The task is to find, among 10 films with (010) faces, a crystal with an electron affinity of 4.03 eV, give or take 0.05 eV. Calculations with HSE06@PBE, carried out in GPAW 26.7.0, are made for one candidate after another. Before these calculations, the crystal structures had been relaxed with a different method, namely PBEsol.

Earlier calculations give the band gap of each candidate, and these values are listed in the table below.

| candidate | crystal structure | film | band gap (eV) |
|---|---|---|---|
| PbCO3(010) | Pnma | 7.7 Å | 5.13 |
| GeSnS2(010) | Cm | 5.9 Å | 0.84 |
| AlBN2(010) | Cm | 4.0 Å | 2.47 |
| Al2GaAs3(010) | Imm2 | 12.1 Å | 1.62 |
| GeSnTe2(010) | Cm | 8.6 Å | 0.81 |
| BaSeS(010) | Cc | 9.6 Å | 2.30 |
| PdPtSe4(010) | P2_1/c | 11.8 Å | 0.75 |
| Pb5SeS4(010) | Immm | 8.9 Å | 1.33 |
| YTlBr4(010) | Cmmm | 15.7 Å | 4.01 |
| Al3InN4(010) | Cm | 6.4 Å | 2.95 |

In earlier results for films with (010) faces, a larger band gap has mostly been accompanied by a smaller electron affinity. We use this trend to decide which of the candidates to examine. The search begins with GeSnS2(010), which yields 3.74 eV. Since the value lies below the target, we turn to a crystal with a smaller band gap, namely PdPtSe4(010) with 0.75 eV, and obtain 4.40 eV. Since the value lies above the target, we turn to a crystal with a larger band gap, namely GeSnTe2(010) with 0.81 eV, and obtain 3.80 eV. At this point the search comes to an end without finding the crystal it was after. Both the guiding rule and the earlier results indicate a band gap between 0.75 eV and 0.81 eV, but among the candidates not yet tried there is none whose band gap lies between these bounds. The closest of the computed values was that of GeSnTe2(010), namely 3.80 eV.